The task is to find which of 11 crystals that contain oxygen has an elastic constant C13 of 35.21 GPa, within 3.00 GPa. We shall calculate the elastic constant C13 with WC in SIESTA, taking one candidate after another.

The table below lists the mean nearest-neighbour distance of each candidate, taken from earlier calculations.

```json
[
  {"candidate": "Mg3SeO2", "structure": "P-3m1", "mean nearest-neighbour distance (Å)": 2.3032},
  {"candidate": "LiNbO3", "structure": "R3c", "mean nearest-neighbour distance (Å)": 1.9287},
  {"candidate": "Ti2N2O", "structure": "I4/mmm", "mean nearest-neighbour distance (Å)": 1.8836},
  {"candidate": "SrSb2O6", "structure": "P-31m", "mean nearest-neighbour distance (Å)": 2.0941},
  {"candidate": "AlFeBi2O6", "structure": "R3", "mean nearest-neighbour distance (Å)": 2.0222},
  {"candidate": "HfO2", "structure": "P4_2/nmc", "mean nearest-neighbour distance (Å)": 2.0658},
  {"candidate": "Na7AgO4", "structure": "R-3m", "mean nearest-neighbour distance (Å)": 2.1209},
  {"candidate": "SrO", "structure": "NiAs type", "mean nearest-neighbour distance (Å)": 2.5479},
  {"candidate": "Mg3SO2", "structure": "P-3m1", "mean nearest-neighbour distance (Å)": 2.2606},
  {"candidate": "Mg3Sn2As2O2", "structure": "I4/mmm", "mean nearest-neighbour distance (Å)": 2.4625},
  {"candidate": "ScGaO3", "structure": "R-3c", "mean nearest-neighbour distance (Å)": 1.8795}
]
```

A helpful pattern from earlier results on crystals that contain oxygen is that a larger mean nearest-neighbour distance usually comes with a lower elastic constant C13. We follow it when choosing. The search starts with AlFeBi2O6, for which we obtain 70.67 GPa. The result is above the target, so the next candidate should have a larger mean nearest-neighbour distance. We choose Mg3SO2, with 2.2606 Å, and get 53.40 GPa. Fitting a straight line to the last two results, we expect the target near a mean nearest-neighbour distance of 2.5117 Å. We try SrO, the nearest remaining candidate at 2.5479 Å, and get 34.08 GPa. This is within the tolerance, so this crystal is the one we were looking for.